Finding among crystals of space group Pna2_1 a crystal with a target band gap

Using PBE in VASP, we calculated the band gap of one candidate at a time, looking among 10 crystals of space group Pna2_1 for a value of 2.17 eV within 0.08 eV. We took the crystal structures as previously relaxed with PBEsol. Before any runs were made, the mean atomic mass of every candidate was available, and the table listed it.

```
candidate  mean atomic mass (u)
GaCuO2                       41
ZnCl2                        45
MgSiN2                       20
ScInN2                       47
NbAsO4                       39
SiO2                         20
LiGaS2                       35
LiInS2                       46
NaInS2                       50
MgGeN2                       31
```

The choice was guided by earlier results for crystals of space group Pna2_1: among them, a higher mean atomic mass mostly came with a smaller band gap. Starting with NbAsO4, we found a band gap of 2.83 eV. The last value exceeded the target, so ZnCl2, with its higher mean atomic mass of 45 u, was calculated next, giving 4.14 eV. Against expectation, ZnCl2 took the result further from the target. This showed that more than mean atomic mass was involved, and the search continued. Being too high, the result led to the choice of NaInS2, a crystal with a higher mean atomic mass of 50 u, which yielded 2.19 eV. This crystal met the target within the tolerance, and the search ended after three runs.